In this exercise, the share of Sb replaced by As is varied until the bulk modulus of Al3GaSb4 (P-43m) equals 71.65 GPa within 0.90 GPa. The values are calculated with PBEsol using VASP. The search is restricted to the settings at which runs can be performed, namely 0, 25, 50, 75 and 100 %.

A first calculation at 0 % gives a value of 53.52 GPa. The first run was placed at one end of the range of settings, and its result came out too low. Only settings on one side are left to try, so the search moves to 25 %, which gives 57.01 GPa. We have moved the right way but have not yet gone far enough. A run at 75 % gives 65.98 GPa. The change was in the right sense but too small. The next run is therefore made further on, at 100 %, and gives 71.61 GPa. This agrees with the target within the tolerance, and the search concludes.